We want to find the share of P replaced by As at which CaAgP (P-62m) has a volume per atom of 20.364 Å³, allowing 0.080 Å³ either way. Each run is a calculation with PBEsol in Quantum ESPRESSO 7.5. Runs are available at 0, 33.3, 66.7, 83.3 and 100 % and at no other settings.

The first run, at 100 %, gives 20.637 Å³. The value from the first run, made at the end of the range, is too high. The remaining settings all lie on one side, so 66.7 % comes next. It yields 20.128 Å³. A straight line through the last two runs reaches the target at about 82 %. The nearest available setting is 83.3 %, which gives 20.378 Å³. That result is close enough to 20.364 Å³, and we can stop.